Electron affinity of Si2N2O (Cmc2_1) as a function of thickness of a film with (110) faces

Calculations with PBEsol in VASP were used to find the thickness of a film with (110) faces that brings the electron affinity of Si2N2O (Cmc2_1) to 3.02 eV within 0.01 eV. Within this data set, the setting takes the values 4.7, 9.4, 14.1 and 18.8 Å only.

A first run was made at 4.7 Å. It gives 3.47 eV. A value that is too high at the very end of the range leaves only the settings on one side to be tried, and the search accordingly moved to 9.4 Å, where the result was 3.13 eV.

The last step went in the right direction but not far enough, so the next run was made further on, at 18.8 Å. It gives 3.02 eV. The result agrees with the target of 3.02 eV within the tolerance, so no further runs were made.